The search concerned 14 crystals of space group Cm. An effective hole mass of 0.62 mₑ, with a tolerance of 0.05 mₑ, was to be found, and the candidates were calculated one at a time at the r2SCAN level with GPAW. Values of minimum direct gap from earlier calculations are collected below for all candidates.

```
candidate    minimum direct gap (eV)
Ba2SrTi3O9                     2.794
NaLiY2Te4                      1.392
Mg4IBr7                        3.715
Zn2BeHg3Te6                    0.605
NaLiY2S4                       2.253
Hf2Pt2SeS7                     1.105
MgZn4CdO6                      1.109
Ge2Bi2Se5                      0.602
Pb4IBr7                        3.008
NaLiY2Se4                      1.918
YScAl4N6                       2.140
YScAlN3                        1.346
Zr2Si2SO7                      3.599
In8AsP7                        0.879
```

Earlier results for crystals of space group Cm show that those with a larger minimum direct gap mostly have a larger effective hole mass. This is used to guide the choice of candidates. The first candidate was NaLiY2Se4, for which an effective hole mass of 0.47 mₑ was obtained. A result below the target was obtained, so NaLiY2S4 was selected, having a larger minimum direct gap of 2.253 eV. The calculation gave 0.60 mₑ. This crystal meets the tolerance and is recorded as the result of the search, which required two runs.